Goal: find the pressure at which the volume per atom of Al2Ru (I4/mmm) reaches 13.5 Å³, within 0.1 Å³. We run MACE-MPA-0 calculations in MACE. We can run the calculations only at 0, 4, 8 and 12 GPa.

Starting point 0 GPa. Result: 13.8 Å³.

So far the value is too high, and pressure lowers the volume per atom. This points to 4 GPa as the next setting. It gives 13.5 Å³.

This is within the tolerance, so the search stops here.